**Search over biaxial strain in the (001) plane for the target strain normal to the plane of Al7As4P3 (C2)**

The goal is the biaxial strain in the (001) plane that brings the strain normal to the plane of Al7As4P3 (C2) to 2.0 %, with a tolerance of 0.2 %. The runs use SevenNet-l3i5 in SevenNet. Only the settings -2, -1, +1 and +2 % are available for runs.

At -1 %, the first calculation yields 1.0 %.

The value so far is too low. Since a crystal that is stretched in a plane usually gets thinner across it, the search moves to -2 %, which gives 1.9 %. With the result inside the tolerance around the target of 2.0 %, the search finishes after two runs.